# Setting the mean nearest-neighbour distance of Ga2In2Te3Se (Pmm2) by varying the shear strain between [001] and [100]

The task is to find the shear strain between [001] and [100] at which Ga2In2Te3Se (Pmm2) has a mean nearest-neighbour distance of 2.8184 Å, to within 0.0030 Å. Each run uses PBEsol in GPAW. Runs can only be done at 0, +1.5, +3 and +4.5 %. Nothing in between is available.

At +1.5 %, the first calculation yields 2.8603 Å.

The first value lies above the target. Which way to move is not yet known, so a second run follows at 0 %, with 2.8766 Å.

Joining the last two results by a straight line gives about +5.4 % for the target. At +4.5 %, the nearest setting, the result is 2.8184 Å.

This lies within the tolerance, and the search ends.